I looked for a crystal among 12 crystals of space group P3m1 whose maximum zone-centre phonon frequency without LO shift is 240.40 cm⁻¹, allowing 20.00 cm⁻¹ either way, using PET-MAD-S 1.6 in UPET on one candidate at a time. For reference, here is the mean nearest-neighbour distance of every candidate from earlier calculations.

| candidate | mean nearest-neighbour distance (Å) |
|---|---|
| Nb4CS3 | 2.432 |
| YAl3In2N6 | 2.170 |
| MgCu5Se3S3 | 2.284 |
| ZrMoCN | 2.197 |
| TiAgIrRu | 2.686 |
| TaWMo3P5 | 2.464 |
| HfCuN2 | 1.993 |
| Ta3VC2 | 2.141 |
| MgSnTeSe | 2.733 |
| Ge2Sn9C | 2.630 |
| Al2GaSb3 | 2.669 |
| HgPbS2 | 2.635 |

I rely on a trend seen in earlier results for crystals of space group P3m1: those with a larger mean nearest-neighbour distance mostly have a lower maximum zone-centre phonon frequency without LO shift.

The first run, on Al2GaSb3, gives 322.92 cm⁻¹. To bring the value down I go to a larger mean nearest-neighbour distance: MgSnTeSe at 2.733 Å gives 239.15 cm⁻¹. I stopped here, since this crystal fits the target of 240.40 cm⁻¹.